The aim was an effective electron mass of 1.331 mₑ for Mg3Zn3W2N8 (Pm), to within 0.020 mₑ, by adjusting the biaxial strain in the (001) plane. The calculations used PBEsol in Quantum ESPRESSO 7.5. No settings other than -1.5, 0, +1.5 and +3 % can be used for the runs.

At 0 %, the calculation gives 0.993 mₑ. That is too low, and a single run does not show which way to go, so the next run was at +3 %. It gave 1.335 mₑ. With the result inside the tolerance, the search stops at this point.